At which pressure does the lattice parameter c of Co4Si3Ge (R3) reach 7.5802 Å, within 0.0070 Å? Runs with LDA in VASP 6.6.1 answer this. Only the settings 0, 4, 8 and 16 GPa are available for calculation, and no values in between can be run.

A first run at 0 GPa yields 7.6595 Å. It is known that pressure usually shortens the lattice parameters. Because the current value is too high, the next run used 8 GPa and obtained 7.5820 Å. That result is within the tolerance, and the search stops after two runs.